The task is to find, among 16 crystals of space group R-3 that contain oxygen, one with a maximum zone-centre phonon frequency without LO shift of 762 cm⁻¹, to within 30 cm⁻¹. Each candidate needs its own PBEsol calculation in the unnamed plane-wave code.

The table gives the mean atomic mass, already known, for every candidate.

| candidate | mean atomic mass (u) |
|---|---|
| KNbO3 | 36.0 |
| SrTiO3 | 36.7 |
| CaSnO3 | 41.4 |
| La2InFeO6 | 54.4 |
| MnSnO3 | 44.3 |
| La2ZrPbO6 | 67.2 |
| CdTiO3 | 41.7 |
| HfCdO3 | 67.8 |
| InCuC2O6 | 29.8 |
| NaNbO3 | 32.8 |
| Li2TaNbO6 | 38.4 |
| La2ScInO6 | 53.4 |
| La2MgHfO6 | 57.7 |
| Sr2ScBiO6 | 52.5 |
| Al3GaO6 | 24.7 |
| GaCuC2O6 | 25.3 |

The choice follows a trend from earlier results for crystals of space group R-3 that contain oxygen. Where the mean atomic mass is higher, the maximum zone-centre phonon frequency without LO shift is mostly lower.

The search begins with MnSnO3. The calculation yields a maximum zone-centre phonon frequency without LO shift of 563 cm⁻¹.

The result lies below the target. You move to a lower mean atomic mass and pick NaNbO3 (32.8 u), which yields 778 cm⁻¹.

That matches the target of 762 cm⁻¹, and the search ends after two runs.